**Finding a crystal with the wanted mean nearest-neighbour distance among crystals of space group P-42m**

Our target is a mean nearest-neighbour distance of 2.4673 Å, within 0.0200 Å, among 12 crystals of space group P-42m. The mean nearest-neighbour distance is calculated one crystal at a time with GFN1-xTB in tblite 0.8.0. We start from the known mean atomic mass of each candidate:

```
candidate   mean atomic mass (u)
Al4As2PN                      38
YGa6InN8                      46
ScIn6BN8                      54
ScGa6InN8                     43
Ga4SbAs2P                     73
Si6GeSn                       45
Si14GeSn                      37
Si2Ge5Sn                      67
Zr3HfS8                       59
B4As2PN                       30
Ga4SbAsP2                     67
TiSi2Ge4Sn                    64
```

Earlier results for crystals of space group P-42m show that those with a higher mean atomic mass mostly have a larger mean nearest-neighbour distance. We use this to guide the choice.

Our first calculation, for YGa6InN8, gives 2.0019 Å.

That is too low, so next we take a crystal with a higher mean atomic mass: Si2Ge5Sn, whose mean atomic mass is 67 u. It gives 2.4887 Å.

Since the result is above the target, we pick TiSi2Ge4Sn, with a lower mean atomic mass of 64 u. Result: 2.4762 Å.

That does it: TiSi2Ge4Sn gives 2.4762 Å, within tolerance, after three runs.